The minimum optical phonon frequency of crystals that contain cadmium: a screening

This search goes through 14 crystals that contain cadmium to find a minimum optical phonon frequency of 100 cm⁻¹, within 3 cm⁻¹. We calculate the minimum optical phonon frequency with PET-OMat-S in UPET for one crystal at a time.

Earlier calculations provide the following values of the bulk modulus for the candidates.

```
candidate	structure	bulk modulus (GPa)
Mg2ZnCdSe4	Pm	46.86
MgCdGePbO6	R3	135.90
SrCd3Se4	Pm-3m	53.18
Cd6TeSeS4	P3m1	47.30
Cd3TeSeS	Imm2	43.23
Cr4CdCoO8	F-43m	159.65
ZnCdHgTe3	Imm2	36.09
Al11Cd	Amm2	69.60
CdHg6Te4Se3	R3m	35.63
CdS	wurtzite	53.03
Al2CdS4	spinel	79.76
CdHgS2	P3m1	51.34
Cd3Ni3S4	Pm	51.48
CdFe6Si	R-3m	51.43
```

The choice follows a trend from earlier results for crystals that contain cadmium: those with a higher bulk modulus mostly have a higher minimum optical phonon frequency. A first calculation for Cd6TeSeS4 yields 21 cm⁻¹. Since the value is too low, we choose Cr4CdCoO8, with a higher bulk modulus of 159.65 GPa. The calculation gives 144 cm⁻¹. Too high, so we pick a crystal with a lower bulk modulus, namely MgCdGePbO6 at 135.90 GPa. It yields 99 cm⁻¹. That matches the target of 100 cm⁻¹, and the search stops after three runs.